This search covers 16 crystals that contain germanium. The goal is a mean nearest-neighbour distance of 2.487 Å within 0.030 Å, and candidates are calculated one after another using SevenNet-l3i5 in SevenNet. The mean atomic mass is already known for every candidate and is listed below.

```
candidate	mean atomic mass (u)
HfTiGe2O8 (Cmmm)	41.6
LaRu3SiGe (P6_3/mmc)	90.5
HfGeO4 (I4_1/a)	52.5
Ni6Ru2Si3Ge (Pm)	59.3
Mg4SiGeO8 (P3m1)	23.3
ZrHf2GeO8 (C2/m)	54.1
CaCu2Ge2 (I4/mmm)	62.5
CdGeAs2 (Aem2)	83.7
LaNbSiGeO8 (I-4m2)	38.4
ScGeSbS4 (I-4m2)	52.5
Ru4Si3Ge (P2_1)	70.1
Sr2GePbO6 (Fm-3m)	55.1
ZnGeO3 (Cm)	37.2
Ge3As4 (P31c)	73.9
W2MoSi4Ge2 (Imm2)	80.1
GeSb2Te2Se2 (Imm2)	104.2
```

Among crystals that contain germanium, a higher mean atomic mass has mostly gone with a larger mean nearest-neighbour distance in earlier results, and this guides which candidate to try next.

First up is Ru4Si3Ge, with a calculated mean nearest-neighbour distance of 2.404 Å. To bring the value up toward the target, we try a higher mean atomic mass. Ge3As4, at 73.9 u, gives 2.478 Å. This crystal falls within the tolerance of the target, so the search ends with it.